This section determines the biaxial strain in the (010) plane for which the volume per atom of Zr2TiN3 (P2_1/m) is 11.24 Å³ within 0.02 Å³. All runs use SevenNet-0 in SevenNet. Runs are available at -2, -1, 0, +1 and +2 % and at no intermediate or further settings.

At 0 %, the first calculation gives 11.47 Å³.

So far the result is too high. From physics, stretching a crystal usually gives it more volume. Accordingly, -1 % was run next, and it gave 11.36 Å³.

Drawing a straight line through the last two points puts the target near -2.1 %. The run at -2 %, the nearest available setting, gives 11.24 Å³.

This meets the target within the tolerance. The search stops here, with three runs made in total.